## Which of the crystals of four elements has the wanted maximum zone-centre phonon frequency without LO shift?

In this exercise we search among 14 crystals of four elements for one whose maximum zone-centre phonon frequency without LO shift is 355.52 cm⁻¹ within 20.00 cm⁻¹. Each candidate is calculated in turn with PET-OMat-S in UPET. The table below gives the mean atomic mass of each candidate, which is known in advance.

```
candidate    structure  mean atomic mass (u)
Mg5TeSeS3          R3m                 42.43
Zn3HgSeS3         P3m1                 71.49
Al2InSb2As        P3m1                 81.20
Fe2CoNi3Pt2       Pmm2                 92.11
MnAl9CdMo        P-6m2                 42.18
KLuTeSe           Pmm2                105.16
Ti2SiCN2          P3m1                 27.31
MgSi2GeAs4         I-4                 56.60
MnFe2Ni2Pd3       Amm2                 75.41
Hf2SiGeTe8        Pmmm                123.21
ZrTi2CoSi4          Pm                 44.78
TaNbAl2O8           Cm                 37.98
MnCoNi2B2         Fmm2                 42.15
NiCuPdSn          Pmm2                 86.84
```

Earlier results for crystals of four elements show that mean atomic mass and maximum zone-centre phonon frequency without LO shift mostly move in opposite directions, so that a higher mean atomic mass tends to go with a smaller value of maximum zone-centre phonon frequency without LO shift. We use this to guide the choice among the candidates. Beginning with Fe2CoNi3Pt2, we find 254.89 cm⁻¹. This is too low, so we turn to a crystal with a lower mean atomic mass: MnFe2Ni2Pd3, whose mean atomic mass is 75.41 u. It gives 245.42 cm⁻¹. Contrary to our rule of thumb, MnFe2Ni2Pd3 takes us further from the target. Clearly the mean atomic mass does not decide everything, and the search goes on. We are below the target and therefore move to a lower mean atomic mass. For MgSi2GeAs4, at 56.60 u, we find 367.46 cm⁻¹. This is the crystal we were looking for, and it took three runs to find it.